### Screening crystals of two elements for a chosen Fermi velocity

Which of 12 crystals of two elements has a Fermi velocity of 5.7 ×10⁵ m/s, within 0.3 ×10⁵ m/s? The Fermi velocity is computed one candidate at a time with PW91 in GPAW. The crystal structures used here were relaxed with r2SCAN first. The mean atomic mass is already known for each candidate:

| candidate | mean atomic mass (u) |
|---|---|
| Zr3Cu (Cu3Au type) | 84.3 |
| WB (Cmcm) | 97.3 |
| YAg (Cmcm) | 98.4 |
| MoN (WC type) | 55.0 |
| MoN (rock salt) | 55.0 |
| MoGe2 (I4/mmm) | 80.4 |
| Ta3Cu (Cu3Au type) | 151.6 |
| CaAg (Cmcm) | 74.0 |
| MgAg (Cmcm) | 66.1 |
| LiAg (Cmcm) | 57.4 |
| AlAg (Cmmm) | 67.4 |
| MoAs (I4_1md) | 85.4 |

For crystals of two elements, previous calculations show mean atomic mass and Fermi velocity mostly moving in opposite directions: a higher mean atomic mass, a lower Fermi velocity. The choice follows from that.

I started with Ta3Cu. Its Fermi velocity comes out as 3.7 ×10⁵ m/s.

As the value fell short of the target, YAg, whose mean atomic mass is lower at 98.4 u, was calculated next and gave 3.3 ×10⁵ m/s.

The result of YAg moved away from the target, so the mean atomic mass is only part of the picture. As the value fell short of the target, CaAg, whose mean atomic mass is lower at 74.0 u, was calculated next and gave 5.5 ×10⁵ m/s.

This crystal fits, so the search stops.